Calculations with LDA in GPAW 26.7.0 are used to find the biaxial strain in the (001) plane at which the band gap of SnPbO3 (Amm2) equals 1.50 eV within 0.02 eV. Runs are restricted to -3.6, -2.4, -1.2 and 0 %, and the search is confined to these settings.

A first run at -3.6 % yields 1.68 eV. The first run used the setting at one end of the range, and its result was too high. Only settings on one side remain, so the next run used -1.2 %, which gave 1.53 eV.

The result moved the right way, though not far enough. At 0 %, the next run gives 1.45 eV. Between the adjacent settings -1.2 % and 0 % the result crosses 1.50 eV, but neither lands within the tolerance, so no available setting fits. The nearest result is 1.53 eV, from -1.2 %. A straight line through both results meets the target at roughly -0.8 %.

Taken together, the runs form the sequence shown in the table below, from first to last.

<table>
<tr><th>strain (%)</th><th>band gap (eV)</th></tr>
<tr><td>-3.6</td><td>1.68</td></tr>
<tr><td>-1.2</td><td>1.53</td></tr>
<tr><td>0</td><td>1.45</td></tr>
</table>